Using PBE in GPAW 26.7.0, we search for the share of Si replaced by Ge at which the shear modulus of Si (diamond) lies within 0.40 GPa of 61.29 GPa. Runs are available only at 0, 12.5, 50 and 75 %, and no intermediate settings may be used.

At 0 %, the starting point, the result is 62.12 GPa. The first run sat at the very edge of the available settings, and its value came out too high. That leaves only one direction in which to move, so the next run uses 12.5 %. The result is 60.32 GPa. The search therefore ends without a setting that satisfies the tolerance. Between the neighbouring settings 0 % and 12.5 % the result passes through the target of 61.29 GPa, but neither run lands close enough to it. The best we can offer is 0 %, with 62.12 GPa. Interpolating linearly between the two results, we would expect to reach the target at about 6 %.